Among 9 crystals that contain carbon, one with an elastic constant C33 of 325.94 GPa is sought. The tolerance is 10.00 GPa. Candidates are calculated one after another with PET-MAD-S 1.6 in UPET 0.3.1. Previous calculations provide the formation energy of all candidates. The table below lists them.

| candidate | structure | formation energy (eV/atom) |
|---|---|---|
| GeSn5C4 | R3m | 0.72 |
| HfTaC2 | P4/mmm | −0.93 |
| TiWCN | R3m | −0.77 |
| VSbC2 | P6_3mc | 0.70 |
| Hf4Al2CN | P-3m1 | −0.98 |
| Ge4C | I-4m2 | 0.41 |
| Lu6ZnPbC2 | P4/mmm | −0.60 |
| Zr6CN3 | R3 | −1.47 |
| TaNbRuC | P-6m2 | −0.48 |

For crystals that contain carbon, earlier results link formation energy and elastic constant C33. A higher value of one mostly comes with a lower value of the other. The choice of candidates follows this.

A first calculation for Ge4C yields an elastic constant C33 of 159.65 GPa.

The value is below the target. The next candidate should have a lower formation energy. Lu6ZnPbC2 has −0.60 eV/atom, and it gives 197.39 GPa.

The target is higher than this. A lower formation energy is needed. Zr6CN3, with −1.47 eV/atom, yields 322.87 GPa.

This value is close enough to the target. No further crystal is checked.